### Determination of the share of P replaced by As at which Ga2InP3 (Cm) attains a prescribed formation energy

For Ga2InP3 (Cm), the share of P replaced by As is sought at which the formation energy equals -0.448 eV/atom within a tolerance of 0.002 eV/atom. The calculations are done with r2SCAN in VASP. A run may be performed at each of the settings 0, 16.7, 50, 83.3 and 100 %, but at no other setting.

At 83.3 %, the first calculation yields -0.419 eV/atom. As the value exceeds the target and one point gives no direction, a second calculation is carried out at 100 %. It yields -0.417 eV/atom. Since the last step went the wrong way, 16.7 %, on the opposite side, is tried next. The result is -0.437 eV/atom. The last step went in the right direction but not far enough, so the next run is made further on, at 0 %. It gives -0.447 eV/atom. This result is acceptable within the tolerance, which ends the search.